**Crystals of space group P4/mmm with a target shear modulus: a computational search**

A crystal with a shear modulus of 31 GPa within 6 GPa is sought among 10 crystals of space group P4/mmm. The calculations, performed one candidate at a time, employ PBEsol in VASP.

The volume per atom of each candidate, known from earlier calculations, is listed below.

| candidate | volume per atom (Å³) |
|---|---|
| Mg4SiPb | 23.64 |
| Ti2NbAl5 | 15.74 |
| Rb2Zr2O5 | 16.46 |
| TaVC2 | 10.02 |
| K4HI3 | 39.78 |
| CaLi4Se2I2 | 26.09 |
| NbWSi4 | 13.88 |
| Ti3Pd5 | 15.02 |
| Co2NiPt | 11.70 |
| Ba2TeSe | 38.66 |

The choice of the next candidate is informed by earlier results for crystals of space group P4/mmm, in which the shear modulus tends to be lower where the volume per atom is larger.

The search starts with Rb2Zr2O5, which gives 40 GPa. The result being too high, the search proceeds to Mg4SiPb, whose volume per atom of 23.64 Å³ is larger. It returns 31 GPa. With this result, the desired crystal has been found after two runs in total.